### Which biaxial strain in its plane gives the wanted mean nearest-neighbour distance for WS2 (single layer)

The mean nearest-neighbour distance of WS2 (single layer) should come to 2.412 Å, within 0.001 Å. I searched for the biaxial strain in its plane that does this, using GFN1-xTB in tblite 0.8.0. Keep in mind that the settings are limited to -0.75, 0, +0.75 and +1.5 %.

I began with a run at +1.5 %. It came out at 2.428 Å. The value so far is too high. We know that stretching a crystal usually moves its atoms apart. So I tried +0.75 % next. It gives 2.422 Å. From the last two runs, a linear estimate gives roughly -0.50 %. So I ran -0.75 %, the nearest setting. That gave 2.412 Å. This lies within the tolerance of the target. The search took three runs.